Which of 9 sheets that contain selenium has a minimum direct gap of 1.407 eV, within 0.050 eV? The minimum direct gap is calculated with PBEsol+D3(BJ) in GPAW for one candidate at a time.

Previously calculated mean nearest-neighbour distances of the candidates are as follows.

| candidate | form | mean nearest-neighbour distance (Å) |
|---|---|---|
| GaSe | turned 180°, Se over Se | 2.44 |
| Ga2SeS | 4 layers | 2.39 |
| Al2TeSe | single layer | 2.54 |
| In2SeS | parallel, S over a hollow | 2.56 |
| In2TeSe | single layer | 2.71 |
| BiSbTeSe2 | turned 180°, Se over Se | 2.86 |
| SbAsTe2Se | single layer | 2.81 |
| Ga2TeSe | parallel, Se over a hollow | 2.49 |
| HgSnSe2 | single layer | 2.66 |

Among sheets that contain selenium, a larger mean nearest-neighbour distance mostly goes with a smaller minimum direct gap, according to earlier results. The search uses this. Starting with GaSe, the calculation gives 1.930 eV. Above target. In2SeS, whose mean nearest-neighbour distance is larger at 2.56 Å, gives 1.379 eV. This is the crystal that was sought. The search ends.